Using SIESTA 5.4.2 with revPBE, the ionisation energy is calculated for one candidate at a time, to find which of 13 films with (100) faces has a value of 6.5 eV, within 0.1 eV. The crystal structures used here had been relaxed beforehand with a different method, PBE.

Earlier calculations give the band gap for every candidate, as shown in the following table.

```
candidate        crystal structure    film  band gap (eV)
Zn2CdSeS2(100)                Imm2   8.0 Å          2.205
SiGeO4(100)                   Cmmm   6.1 Å          3.017
YSc4N5(100)                   C2/m  14.1 Å          0.310
SrZrTiPbO6(100)                I-4   5.7 Å          3.272
Al4GaAs2P3(100)               Imm2   5.9 Å          0.406
TiWO5(100)                  Pmn2_1   9.5 Å          1.160
SiGeN2O(100)                  P2_1   9.7 Å          2.852
ZrO2(100)                   Pca2_1   8.0 Å          3.716
HfO2(100)                 P4_2/nmc   5.4 Å          2.733
NbAlO4(100)                   C2/m  17.5 Å          3.144
Mn2HgS3(100)                  Imm2   8.1 Å          0.350
ZrHfO4(100)                  I-4m2   6.0 Å          3.600
Al2GaAs3(100)                I-4m2   4.1 Å          1.909
```

Earlier results for films with (100) faces show that those with a larger band gap mostly also have a higher ionisation energy. This was used to guide the choice of candidates.

The first candidate is SiGeO4(100), and its ionisation energy comes out as 8.0 eV. The value is too high. The next choice is therefore Al2GaAs3(100), which has a smaller band gap of 1.909 eV, and its result is 5.3 eV. A straight line through the two latest results points to a band gap near 2.401 eV. The remaining candidate closest to this is Zn2CdSeS2(100) (2.205 eV). The calculation yields 5.7 eV. The last two results give a straight line. The target lies at a band gap of about 2.797 eV. Of the candidates left, SiGeN2O(100) is closest (2.852 eV). It gives 6.6 eV. SiGeN2O(100) meets the target with 6.6 eV, after four runs.